## Screening of crystals of space group P4/mmm for maximum zone-centre phonon frequency without LO shift

The search seeks, among 10 crystals of space group P4/mmm, one with a maximum zone-centre phonon frequency without LO shift of 208.77 cm⁻¹ to within 10.00 cm⁻¹, calculating each candidate in turn with PBEsol in GPAW. The table lists the known mean atomic mass of every candidate.

```
candidate  mean atomic mass (u)
NaTlCl2                   74.57
TiAlCo2                   48.18
NaPb                     115.09
AgMo                     101.91
Ba2TaAlO6                 57.86
Ti5Ru3                    67.82
NaPbO2                    65.55
Mg4GeC                    30.31
La2GaIn                  115.59
TaCuIr2                  157.23
```

Earlier results for crystals of space group P4/mmm show that those with a higher mean atomic mass mostly have a lower maximum zone-centre phonon frequency without LO shift, which guides the choice of candidates.

The first calculation, of La2GaIn, yields 120.28 cm⁻¹.

To raise the result, AgMo, with a lower mean atomic mass of 101.91 u, is calculated next: 212.44 cm⁻¹.

This crystal is therefore the one sought, and the search ends.